Our goal is a mean nearest-neighbour distance of 2.7711 Å, within 0.0500 Å, and the candidates are 12 crystals that contain rubidium. Each is calculated separately with PET-OMAD-S using UPET. Below, the candidates are listed together with their mean atomic mass, which is already known.

| candidate | mean atomic mass (u) |
|---|---|
| RbSn2AsBr2 (P-6m2) | 92.94 |
| RbLiTa2O6 (Pmm2) | 55.03 |
| Cs3RbPb4Br12 (Im-3m) | 113.59 |
| Rb2BrCl (P4/mmm) | 71.57 |
| RbAu5 (P6/mmm) | 178.39 |
| Rb2IBrO6 (R3m) | 47.37 |
| RbYAl8 (C2/m) | 39.02 |
| Rb2Te (antifluorite) | 99.51 |
| Rb2TeCl6 (Fm-3m) | 56.80 |
| Rb2Pd3Se4 (Fddd) | 89.56 |
| RbN3 (P4/mmm) | 31.87 |
| Rb4BrCl3 (Pm-3m) | 66.02 |

Among crystals that contain rubidium, a higher mean atomic mass has mostly gone together with a larger mean nearest-neighbour distance in earlier results, and the search uses this to decide which candidate to try.

The first candidate is RbN3, and its mean nearest-neighbour distance comes out as 1.6551 Å. The result falls short of the target. We therefore choose Rb2Te, with its higher mean atomic mass of 99.51 u, and the calculation gives 3.6503 Å. If the last two results are joined by a straight line, the target falls at a mean atomic mass of about 69.70 u. The nearest candidate still available is Rb2BrCl, at 71.57 u, with a result of 3.3538 Å. Being above the target, the result points toward a lower mean atomic mass, so we calculate RbYAl8 (39.02 u) and find 2.7400 Å. With that, the search is over, since this crystal matches the target within the tolerance after four runs.